**Biaxial strain in the (110) plane and the mean nearest-neighbour distance of TiNbPb2O6 (P4/mmm)**

Calculations with LDA in VASP 6.6.1 show at which biaxial strain in the (110) plane the mean nearest-neighbour distance of TiNbPb2O6 (P4/mmm) comes to 2.1267 Å, within 0.0020 Å. We can compute results at 0, +1.2, +2.4 and +3.6 %, and at no other setting.

A first run at 0 % gives 2.1134 Å. A value that is too low calls for a change of setting. Since stretching a crystal usually moves its atoms apart, the change went toward +1.2 %. This gave 2.1230 Å.

The last step went the right way but not far enough. So the next run is at +2.4 %, further on. It gives 2.1315 Å. Between the neighbouring settings +1.2 % and +2.4 %, the result passes the target of 2.1267 Å. Neither result is within the tolerance. The closest value is 2.1230 Å, from +1.2 %. A straight line between the two points meets the target at about +1.7 %.